We want to find, among 12 crystals that contain titanium, one whose formation energy is −0.4860 eV/atom to within 0.1000 eV/atom. Each candidate is calculated in turn with PBE in VASP.

We start from the mean nearest-neighbour distance of each candidate, which earlier calculations provide, as shown in the following table.

```
candidate    structure  mean nearest-neighbour distance (Å)
TiNb2CN2         P-3m1                               2.1714
TiNi4Si3            R3                               2.3880
TiCr2Ga6          C222                               2.6382
Ba2SrTi3O9        P3m1                               2.0560
ZrTi2VC4          Pmmm                               2.1527
SrCaZrTiO6       F-43m                               2.1491
Hf2TiSe6          Immm                               2.7383
TiSiSn2O8         C2/m                               1.8948
ZrHfTi2O8         Imm2                               1.9832
MgTiO3             R-3                               1.9131
CaTiO3          I4/mcm                               2.0589
Ba4Ti5PbO15     P4/mmm                               2.1710
```

Since earlier results for crystals that contain titanium show that those with a larger mean nearest-neighbour distance mostly have a higher formation energy, we let the mean nearest-neighbour distance guide which candidate comes next.

For TiCr2Ga6, the first candidate, the calculation yields −0.0017 eV/atom. That is too high, so a crystal with a smaller mean nearest-neighbour distance is next: TiNi4Si3, whose mean nearest-neighbour distance is 2.3880 Å. It gives −0.4620 eV/atom. That does it: TiNi4Si3 comes out at −0.4620 eV/atom, within the tolerance of the target, after two runs altogether.